Here we search for the biaxial strain in the (110) plane that gives Mn2Co2N (P4/mmm) a density of 7.881 g/cm³, within 0.020 g/cm³. Each run is a calculation with PBEsol in VASP 6.6.1. One practical point before we go on: calculations can be done only at -2, -1, 0, +1 and +2 %.

Our first run is at 0 %. It gives 7.992 g/cm³.

So far the value is too high. Here some physics helps: stretching a crystal usually lowers its density. Following that, we try +2 % and get 7.790 g/cm³.

A linear estimate based on the last two runs points to about +1.1 %. At +1 %, the nearest available setting, the result is 7.887 g/cm³.

That is close enough to the target of 7.881 g/cm³, so the search stops here after three runs.